For Cd7Te2Se2S3 (Imm2), we look for the biaxial strain in the (010) plane that gives a density of 5.10 g/cm³ within 0.01 g/cm³, using PBE calculations in VASP 6.6.1. The setup permits runs at -1, -0.5, 0, +0.5 and +1 %. No intermediate or further settings enter the calculation.

The first run, at 0 %, gives 5.16 g/cm³. So far the value is too high. We know that stretching a crystal usually lowers its density. The next run therefore uses +0.5 % and returns 5.13 g/cm³. The last two runs define a line that meets the target at roughly +1.00 %. We take the nearest setting, +1 %, and get 5.10 g/cm³. With this result inside the tolerance around the target of 5.10 g/cm³, the search concludes after three runs.